**Going through crystals that contain aluminium to hit a chosen longitudinal speed of sound**

Here we have 8 crystals that contain aluminium, and we want the one whose longitudinal speed of sound is 7.176 km/s, within 0.090 km/s. We'll compute longitudinal speed of sound candidate by candidate with revPBE in the unnamed code.

From earlier calculations we already know the volume per atom for every candidate. The table lists them.

```
candidate          structure  volume per atom (Å³)
ScAlO3      cubic perovskite                   9.9
AlSbO3      cubic perovskite                  10.8
BaTaAlPbO6             F-43m                  12.9
Li3Al2GaO6              C2/m                   8.8
Li3AlGa2O6              C2/m                   9.1
AlRuO3      cubic perovskite                  10.4
TaAlPb2O6              Fm-3m                  12.6
AlBiO3      cubic perovskite                  11.1
```

In crystals that contain aluminium, the trend from earlier results is that the longitudinal speed of sound is mostly lower where the volume per atom is larger. We'll let that guide the choice.

We begin with Li3Al2GaO6 and get a longitudinal speed of sound of 7.927 km/s. Since the result is above the target, we pick Li3AlGa2O6 with its larger volume per atom of 9.1 Å³. That gives 7.160 km/s. That matches the target of 7.176 km/s within the tolerance, so this crystal is the one we wanted.